## Target transverse speed of sound within crystals that contain cadmium

Goal: find which of 12 crystals that contain cadmium has a transverse speed of sound of 3.22 km/s, within 0.04 km/s. The transverse speed of sound is calculated for one candidate at a time with PET-OMat-S in UPET.

For guidance, the known mean atomic mass of all candidates:

| candidate | mean atomic mass (u) |
|---|---|
| MgZn3Cd2O6 (P3m1) | 45 |
| YMgCdAu (F-43m) | 106 |
| ErYGaCd (F-43m) | 110 |
| Cd4TeSeS2 (Cm) | 90 |
| Mg2ZnCd2Ni (F222) | 66 |
| MnCdAsCl (R3m) | 69 |
| CdHgS2 (P-4m2) | 94 |
| CdSnSb2 (P3m1) | 119 |
| CdCu2SiS4 (Aem2) | 49 |
| Sr2CdMoS6 (I4/m) | 58 |
| CdAs2O6 (P-31m) | 40 |
| Zn3Cd3TeSe3S2 (P31m) | 80 |

The choice follows earlier results for crystals that contain cadmium: those with a higher mean atomic mass mostly have a lower transverse speed of sound.

The search begins with MnCdAsCl, whose transverse speed of sound is 1.37 km/s. To raise the result, the next crystal has a lower mean atomic mass: CdAs2O6, at 40 u. Its calculation gives 3.23 km/s. Found after two runs: this crystal is within the tolerance of the target value.